We seek the biaxial strain in the (001) plane at which Zr2CuSb3 (P-4m2) has a density of 7.83 g/cm³, to within 0.01 g/cm³. The answer comes from LDA calculations run in CP2K 2026.2. Runs can be carried out at -1, 0, +1 and +2 %, and at no other setting.

A first run at 0 % gives 8.02 g/cm³. So far the value is too high. The relevant fact is that stretching a crystal usually lowers its density. Accordingly, +2 % is tried next. Its result is 7.83 g/cm³. The target of 7.83 g/cm³ is thus met within the tolerance. The search ends after two runs.